# Cs6Cl4O (R-3c): biaxial strain in the (0001) plane required for a target mean nearest-neighbour distance

The aim is the biaxial strain in the (0001) plane that brings the mean nearest-neighbour distance of Cs6Cl4O (R-3c) to 3.087 Å, within 0.002 Å. Calculations with PET-OMat-S+D3(BJ) in UPET answer this. The accessible settings are limited to -2, -1, 0, +1 and +2 %.

The first run, at +1 %, gives 3.108 Å. The result is too high. It is known that stretching a crystal usually moves its atoms apart, which points to −1 %. The run at −1 % gives 3.087 Å. This lies within tolerance, so the search stops after two runs.